**Effect of pressure on the effective hole mass of SiS2 (I-42d)**

Target: an effective hole mass of 0.96 mₑ for SiS2 (I-42d), within 0.01 mₑ. Setting varied: pressure. Method: PBEsol in GPAW 26.7.0. Structural relaxation was done separately, with HSE06, ahead of the calculations reported here. Only the settings 0, 1.5, 3 and 6 GPa can be used here, so any value in between has to be judged from these runs.

The first run, at 0 GPa, gives 1.14 mₑ. Starting from an extreme setting, the first result was too high. Settings on that side are exhausted by definition, so we move inward to 1.5 GPa. The result there is 1.02 mₑ.

The last change helped but fell short. Pushing on to 3 GPa yields 0.96 mₑ. This is acceptably close to the target of 0.96 mₑ, so the search is complete.

The following table gives each run in turn, in the same order as they were made.

```
pressure (GPa)  hole mass (mₑ)
0                         1.14
1.5                       1.02
3                         0.96
```